Target: an electronic permittivity of 3.561 ± 0.005 for SiO2 (rutile). The setting varied is strain along [001] under uniaxial stress, and each run is a PBEsol calculation in VASP 6.6.1. The available settings are limited to 0, +1.5, +3 and +4.5 %.

A first calculation at +3 % returns 3.524.

Too low so far. To establish the direction, a second point is taken at 0 %, which yields 3.466.

Drawing a straight line through the last two results puts the target near +4.9 %. At +4.5 %, the nearest setting available, the value is 3.558.

The value is accepted, being within the tolerance, and the search ends.

For reference, the runs are summarised below in the order in which they were performed.

```
strain (%),electronic relative permittivity
3,3.524
0,3.466
4.5,3.558
```